We looked for a Debye temperature of 259.78 K, within 5.00 K, among 14 crystals that contain sulfur. One candidate at a time was calculated with MACE-MPA-0 in MACE.

Each candidate is listed below with its known mean atomic mass.

```
candidate           mean atomic mass (u)
Zn4TeSeS2 (Pmm2)                      67
Re3MoSb2S4 (Pm)                      103
Mg3Sn3Se2S4 (P2/m)                    60
MnIn2AgS4 (I-42m)                     65
Pb8TeSe6S (P2/m)                     143
MgZnCd2S3O (Pm)                       53
ZnCuTeS (R3m)                         72
Na2SnBiAsS6 (P3)                      58
ZnAg2SnS4 (Aem2)                      66
MgHg3S4 (P3m1)                        94
Hg3SeS2 (Cm)                         124
Zn2SO (P4/mmm)                        45
Zn4TeSe2S (Pm)                        72
AlWS4 (Cmmm)                          57
```

For crystals that contain sulfur, earlier results indicate that the Debye temperature is mostly lower where the mean atomic mass is higher. The choice of candidates follows this trend.

The first calculation, for MgHg3S4, gave 175.77 K.

With the result below the target, we turned to Mg3Sn3Se2S4, whose mean atomic mass of 60 u is lower. It yielded 258.20 K.

It is therefore the crystal that was looked for. The search required two runs.